The task was to find which of 14 crystals of space group C2/m that contain oxygen has a maximum zone-centre phonon frequency without LO shift of 927 cm⁻¹, within 20 cm⁻¹. The maximum zone-centre phonon frequency without LO shift was calculated for one candidate at a time with rigid-ion Morse in LAMMPS.

Values of bulk modulus for all candidates, taken from previous calculations, were as follows.

| candidate | bulk modulus (GPa) |
|---|---|
| Si2GeSnO8 | 279 |
| Al4GeO8 | 201 |
| SrCa4O5 | 108 |
| Mg4NiO5 | 173 |
| Mg4ZrGeO8 | 151 |
| Mg4SiSnO8 | 147 |
| Al2O3 | 218 |
| Sr3Ca2O5 | 89 |
| SiGe2SnO8 | 267 |
| ZrSi2GeO8 | 292 |
| Mg3ZnO4 | 173 |
| LiAlCo2O4 | 186 |
| Al4SnO8 | 187 |
| Al4SiO8 | 203 |

Earlier results for crystals of space group C2/m that contain oxygen showed that those with a higher bulk modulus mostly had a higher maximum zone-centre phonon frequency without LO shift. This trend was used to choose the next candidate.

1. The first candidate was Mg4NiO5, with a maximum zone-centre phonon frequency without LO shift of 666 cm⁻¹.
2. Since the value fell short of the target, SiGe2SnO8 was chosen for its higher bulk modulus of 267 GPa. The result was 961 cm⁻¹.
3. Too high. The next candidate, Al2O3, had a lower bulk modulus (218 GPa) and gave 933 cm⁻¹.

The result met the target of 927 cm⁻¹ within the tolerance, so this was the crystal being sought.